At which biaxial strain in its plane does InSe (single layer) reach a minimum direct gap of 1.724 eV, within 0.030 eV? We answer this with PBEsol calculations in FLEUR. The available settings are -1.5, -0.75, 0, +0.75 and +1.5 %, and runs are limited to these.

The first run, at -1.5 %, gives 2.003 eV.

Starting from an extreme setting left just one direction open once the first value proved too high. Next in line is 0 %, which yields 1.727 eV. This lies within the tolerance of the target, so the search ends after two runs.